**Matching a desired band gap across crystals that contain indium**

Calculations with GPAW at the r2SCAN level were carried out candidate by candidate to find which of 16 crystals that contain indium has a band gap of 1.03 eV within 0.08 eV.

The mean atomic mass of each candidate, which was already known, is listed in the following table.

\begin{tabular}{lr}
\hline
candidate & mean atomic mass (u) \\
\hline
GaInBi2 (P4/mmm) & 150.6 \\
AlIn2As3 (I-4m2) & 80.2 \\
Ga3In2As5 (Imm2) & 81.3 \\
GaInS3 (P6\_3/mmc) & 56.1 \\
AlIn7N8 (Pm) & 58.9 \\
In2Pb2O5 (Ima2) & 80.4 \\
Al7InN8 (P3m1) & 26.0 \\
GaIn3Tl4C6 (Pm) & 93.1 \\
GaInSbAs (Pmm2) & 95.3 \\
InHgO2 (P6\_3/mmc) & 86.9 \\
ScGaInN3 (P3m1) & 45.3 \\
ZrTaInC (P-6m2) & 99.8 \\
AlInCdTe4 (I-4) & 109.2 \\
GaInTeSe (P2/m) & 97.8 \\
In2O3 (P2\_1/m) & 55.5 \\
LiInTe2 (I4/mcm) & 94.2 \\
\hline
\end{tabular}

For crystals that contain indium, earlier results indicate that the band gap is mostly smaller where the mean atomic mass is higher. We use this to guide the choice.

We began with GaInS3, whose band gap comes out as 0.31 eV.

As the result is too low, ScGaInN3 was taken next because of its lower mean atomic mass, 45.3 u, and it gives 2.07 eV.

On a linear estimate from the two most recent results, the target corresponds to a mean atomic mass near 51.7 u. The closest remaining candidate is In2O3, at 55.5 u. Its result is 1.02 eV.

Since this lies within the tolerance, this crystal is the one that was looked for, and three runs were needed in all.